Using PBE in CP2K, the bulk modulus is calculated for one candidate after another, in order to find which of 11 crystals that contain lead reaches 19.2 GPa within 3.0 GPa. The table below lists the volume per atom of each candidate, as obtained in earlier calculations.

```
candidate,structure,volume per atom (Å³)
CdPtPb,P4/nmm,24.562
CdPbTeS,R3m,28.000
PbSbPO6,P312,13.609
CsPbBr3,cubic perovskite,43.897
RbPbI3,cubic perovskite,52.883
Ba2TiPbO6,P4mm,15.309
GeSn3Pb2,Imm2,36.800
WMoPb2O8,I-4,15.622
SnPbSeS,Pmm2,28.584
LaSnPb2,P4/mmm,30.368
SiGe2Pb,F-43m,27.332
```

The choice is guided by earlier results for crystals that contain lead: where the volume per atom is larger, the bulk modulus mostly takes a smaller value.

1. The first candidate is RbPbI3, whose bulk modulus comes out as 14.7 GPa.
2. As the value falls short of the target, the next candidate should have a smaller volume per atom. This is CsPbBr3, at 43.897 Å³, which gives 18.4 GPa.

As this agrees with the target value of 19.2 GPa within the tolerance, this crystal is the one sought.